**Fe (bcc): adjusting thickness of a film with (001) faces to reach a target density of states near the Fermi level**

At which thickness of a film with (001) faces does the density of states near the Fermi level of Fe (bcc) reach 1.360 states/eV per atom, within 0.020 states/eV per atom? We answer this with PBE calculations in VASP. Only the settings 5.7, 9.9, 14.2 and 18.5 Å are available, so the search is limited to these values.

First setting: 14.2 Å. Result: 1.106 states/eV per atom.

This falls short of the target. A second run at 5.7 Å shows how the value responds, giving 1.373 states/eV per atom.

That is within the tolerance, and the search ends after two runs.